Tuning the mean nearest-neighbour distance of Co5Ni2SiGe3 (P-6m2) by pressure

This search looks for the pressure at which the mean nearest-neighbour distance of Co5Ni2SiGe3 (P-6m2) hits 2.291 Å to within 0.002 Å, using PET-OMat-S as implemented in UPET. The setup allows runs at 0, 3, 6, 9 and 12 GPa and at nothing in between.

The first run, at 0 GPa, gives 2.334 Å. The current result is too high. It helps to recall that pressure usually brings the atoms closer together. Following that, we moved to 3 GPa, with a result of 2.322 Å. A linear estimate from the last two runs points to about 10.8 GPa. We run at the closest available setting, 12 GPa, and get 2.292 Å. This is close enough to the target of 2.291 Å, and the search stops after three runs.